**Matching a target substitution energy within a set of arsenic-doped crystals**

Which of 12 arsenic-doped crystals has a substitution energy of -1.0 eV, within 0.2 eV? We calculate the substitution energy with MACE-MPA-0 in MACE, one candidate at a time. The table below lists the change in volume per atom for each candidate, taken from earlier calculations.

```
candidate   crystal structure                      defect  change in volume (%)
Ge3C                      R3m  As-doped, cell of 48 atoms                  0.44
W3MoSi8                  P2/m  As-doped, cell of 24 atoms                  0.93
SnSeS                      C2  As-doped, cell of 24 atoms                  0.26
Si2N2O                 Cmc2_1  As-doped, cell of 30 atoms                  2.25
ZnCd4Se2S3                R3m  As-doped, cell of 30 atoms                  0.96
HfTiSbP                P6_3mc  As-doped, cell of 32 atoms                  0.65
K5Te3                    I4/m  As-doped, cell of 32 atoms                 -0.06
SiC                    P6_3mc  As-doped, cell of 72 atoms                  2.23
HfIrRu2O8                Immm  As-doped, cell of 24 atoms                  4.50
Mg2ZnCd2S5               Imm2  As-doped, cell of 30 atoms                  1.73
Si6GeC5                    Cm  As-doped, cell of 48 atoms                 -0.17
SnO2                     Pa-3  As-doped, cell of 24 atoms                 10.43
```

To choose the next candidate, we use a trend seen in earlier results for arsenic-doped crystals: those with a larger change in volume per atom mostly have a higher substitution energy.

Our first run is for As-doped Si2N2O, which gives 6.9 eV.

That is too high, so the next candidate should have a smaller change in volume per atom: As-doped Si6GeC5, with -0.17 %. It gives -0.9 eV.

This is within the tolerance, so this crystal is the one we were looking for.